## Finding the biaxial strain in the (11-20) plane that gives GaP (R-3m) the wanted density

The goal is a density of 4.114 g/cm³ for GaP (R-3m), within 0.005 g/cm³. We vary the biaxial strain in the (11-20) plane and calculate each setting with MACE-MPA-0+D3(BJ) in MACE. Only -1, -0.5, 0, +0.5 and +1 % are available as settings for the runs.

The first run, at -0.5 %, gives 4.197 g/cm³.

So far the result is too high. We know that stretching a crystal usually lowers its density, so the next run uses +0.5 % and gives 4.143 g/cm³.

Fitting a straight line to the last two runs puts the target near +1.04 %. We take +1 %, the closest setting, which yields 4.116 g/cm³.

This meets the target of 4.114 g/cm³ within the tolerance, which ends the search after three runs.